**Search for the biaxial strain in the (100) plane that gives Fe4Co3Ni (I4/mmm) a target strain normal to the plane**

The question is at which biaxial strain in the (100) plane the strain normal to the plane of Fe4Co3Ni (I4/mmm) reaches 0.808 %, within 0.200 %. Calculations with EAM in LAMMPS 22 Jul 2025 answer it. The set of accessible settings is limited to -2.4, -1.2, +1.2 and +2.4 %.

The first run is made at +1.2 %. It gives -0.863 %. The last result was too low. It follows from physics that a crystal that is stretched in a plane usually gets thinner across it. The search accordingly proceeds to -2.4 %. The run gives 1.668 %. The last two results define a straight line. It meets the target near -1.2 %. The next run is at -1.2 %, the nearest available setting, and gives 0.846 %. The target of 0.808 % is met within the tolerance. The search stops here.

All runs from this protocol are collected in the following table. They appear in the order of execution.

| strain (%) | normal strain (%) |
|---|---|
| 1.2 | -0.863 |
| -2.4 | 1.668 |
| -1.2 | 0.846 |